## Reaching a target density of states near the Fermi level for Nb4SiCN2 (C2/m) by adjusting the biaxial strain in the (001) plane

Our task concerns Nb4SiCN2 (C2/m). We look for the biaxial strain in the (001) plane at which its density of states near the Fermi level is 0.390 states/eV per atom, within 0.004 states/eV per atom. The calculations use PBE and run in VASP 6.6.1. Only the following settings can be chosen for a run: 0, +1.5, +3 and +4.5 %.

At 0 %, the first calculation yields 0.382 states/eV per atom.

A result that is too low at the outermost setting leaves only one direction open. The subsequent run therefore used +1.5 %, for which the value was 0.393 states/eV per atom.

This result is within the tolerance. No more runs are needed.